Target: band gap of Si (Cmcm) equal to 0.383 eV ± 0.010 eV, varying the strain along [010] under uniaxial stress. Method: PBE, run in GPAW. Calculations are available only at the following settings: -3.6, -2.4, -1.2 and 0 %.

The search begins at -1.2 %, where the value obtained is 0.446 eV.

Since the result lies above the target and one run fixes no direction, a further run is made at 0 %. It yields 0.512 eV.

From the last two runs a linear estimate gives about -2.3 %, so the next run is at -2.4 %, the nearest setting to it. It returns 0.376 eV.

With this result the target of 0.383 eV is reached within the tolerance, and the search stops.